Screening crystals that contain sulfur for a target volume per atom

Runs with PBE in the unnamed code are made on 11 crystals that contain sulfur, one candidate at a time, to find one with a volume per atom of 20.06 Å³ to within 0.30 Å³. The mean atomic mass of every candidate is already known and is listed below.

```
candidate         structure  mean atomic mass (u)
In2S                 P4/mmm                  87.2
Zn2S                  P-4m2                  54.3
ZrMoS3     cubic perovskite                  56.7
MnSnS4                F-43m                  50.3
MgS                P4_12_12                  28.2
Zr3S2                Cmc2_1                  67.6
Zn3S2O                I-4m2                  46.0
Cd5S                  P-3m1                  99.0
Cd2S5                  Imm2                  55.0
CdAu2S2              P4/mmm                 114.1
Zn4SeS3               P-4m2                  54.6
```

As a guide: in earlier results for crystals that contain sulfur, a higher mean atomic mass usually came with a larger volume per atom.

1. We begin with Cd5S. Its volume per atom is calculated as 23.70 Å³.
2. Since that is too high, Zr3S2 is run next for its lower mean atomic mass (67.6 u). It gives 20.06 Å³.

That matches the target of 20.06 Å³. Search closed after two runs.